**Finding a given formation energy among crystals that contain lutetium**

Task: find which of 8 crystals that contain lutetium has a formation energy of -2.0165 eV/atom, within 0.0700 eV/atom. Formation energy calculated one candidate at a time with PBE in VASP.

Candidates with their mean nearest-neighbour distance, as calculated before:

\begin{tabular}{lrr}
\hline
candidate & structure & mean nearest-neighbour distance (Å) \\
\hline
Lu2Al3In3 & Pmm2 & 2.9916 \\
KLuSn2O6 & Amm2 & 2.1381 \\
LuGaGe & P-6m2 & 2.6738 \\
Lu6CdAu & Pm-3 & 3.0277 \\
LuAu2 & I4/mmm & 2.9657 \\
RbLuTeSe & Pmm2 & 2.9248 \\
Lu4PClO4 & C2/m & 2.2970 \\
Lu2Sc2As3P & I4/mmm & 2.7571 \\
\hline
\end{tabular}

Among crystals that contain lutetium, those with a larger mean nearest-neighbour distance have mostly had a higher formation energy in earlier results, so the search uses mean nearest-neighbour distance as a guide.

Lu2Sc2As3P first. Result -1.4245 eV/atom.

Above target, so smaller mean nearest-neighbour distance next: LuGaGe, mean nearest-neighbour distance 2.6738 Å, gives -0.4689 eV/atom.

Against the heuristic: LuGaGe is further from the target. Mean nearest-neighbour distance is not all that counts. Continuing. We are above the target, which points to a smaller mean nearest-neighbour distance. The next candidate is KLuSn2O6, with a mean nearest-neighbour distance of 2.1381 Å, and it gives -2.0231 eV/atom.

This crystal fits. No further candidates checked.